This search addresses the pressure at which MgSn3O4 (P4mm) attains a lattice parameter c of 9.207 Å (tolerance 0.030 Å), using VASP at the rev-vdW-DF2 level. The accessible settings were limited to 0, 0.5, 1 and 2 GPa, and no intermediate values were considered.

A value of 9.575 Å results from the initial calculation at 0 GPa.
The value obtained so far was too high. Since pressure usually shortens the lattice parameters, the search was moved to 0.5 GPa, where 9.359 Å was obtained.
A straight line through the last two runs reaches the target at about 0.85 GPa. The nearest available setting, 1 GPa, gives 9.191 Å.
The result falls within the tolerance, and the search was terminated at this point.